# Using share of Se replaced by S to steer SrSe (rock salt) toward a chosen lattice parameter a

Target: a lattice parameter a of 6.2008 Å for SrSe (rock salt), with a tolerance of 0.0100 Å. The setting to vary is the share of Se replaced by S, and the calculations use PBEsol in GPAW 26.7.0. Only the settings 0, 50, 75 and 100 % are available, so the search is limited to these values.

At 50 %, the first result is 6.0927 Å. That is too low. One run does not show which way to go, so a second run follows at 75 %. It gives 6.0353 Å. From the last two runs, a linear estimate points to 3 %. Rounding to the nearest available setting, we run at 0 % and obtain 6.2014 Å. This is close enough to 6.2008 Å: 6.2014 Å at 0 %, found in three runs.